Target: a mean nearest-neighbour distance of 2.7852 Å, within 0.0100 Å. Candidates: 9 crystals of space group I4/mmm that contain platinum. Each is calculated in turn with EAM in LAMMPS 22 Jul 2025. Known mean atomic mass for each candidate:

\begin{tabular}{lr}
\hline
candidate & mean atomic mass (u) \\
\hline
Al2Ni5Pt & 67.81 \\
AuPt3 & 195.55 \\
Fe2PdPt5 & 149.19 \\
CuPt3 & 162.20 \\
Ta8Pt & 182.52 \\
Co2Ni5Pt & 75.80 \\
Au3Pt5 & 195.79 \\
Cu8Pt & 78.16 \\
Pd2Pt & 135.97 \\
\hline
\end{tabular}

The choice follows a trend seen in earlier results for crystals of space group I4/mmm that contain platinum. There, a higher mean atomic mass mostly means a larger mean nearest-neighbour distance. The search starts with CuPt3. The result is 2.6968 Å. The result is below the target. AuPt3 has a higher mean atomic mass (195.55 u) and is tried next. It gives 2.7894 Å. This crystal meets the target. Done.